# Determination of the biaxial strain in the (001) plane at which Si5GeN8 (Pm) attains a target volume per atom

The biaxial strain in the (001) plane at which the volume per atom of Si5GeN8 (Pm) reaches 10.989 Å³, within 0.030 Å³, was sought by calculations at the r2SCAN level with VASP 6.6.1. Calculations can be performed only at the following settings: -2, -1, 0, +1 and +2 %.

The search was started at -1 %. The result was 10.570 Å³. A value that is too low has been obtained up to this point. Since stretching a crystal usually gives it more volume, the setting +1 % is selected next, and the result is 10.844 Å³.

A straight line through the last two runs reaches the target at about +2.1 %. The nearest available setting, +2 %, was used next and gave 10.980 Å³. The tolerance is met, and the search is concluded with three runs in total.